Target: an effective electron mass of 0.251 mₑ within 0.020 mₑ. Candidates: 15 crystals of space group P-4m2. Calculations: r2SCAN, VASP, one at a time.

Band gap of the candidates, from earlier calculations:

```
candidate   band gap (eV)
Mg2TeS                2.2
Zr3HfSe8              0.7
Zr3HfO8               4.7
KMgScN2               1.9
GaAl3N4               3.8
CsKAl2F8              7.5
CdHgS2                0.6
AlGaIn2Sb4            0.4
Zr3HfS8               1.2
CdSnP2                0.3
Zn3CdO4               0.6
Zn2TeS                1.4
Zn6Te5S               1.6
MgZn2PbTe4            1.1
AlGaIn2P4             1.8
```

Trend for crystals of space group P-4m2 from earlier results: larger band gap, mostly larger effective electron mass. The candidates are chosen accordingly.

For KMgScN2, the first candidate, the effective electron mass is 0.423 mₑ.

Too high. Next candidate, smaller in band gap: AlGaIn2Sb4 (0.4 eV), with 0.033 mₑ.

Linear estimate from the last two results: band gap about 1.2 eV. Closest remaining candidate: Zr3HfS8, at 1.2 eV. Result: 0.235 mₑ.

This meets the target of 0.251 mₑ, so the search ends with this crystal.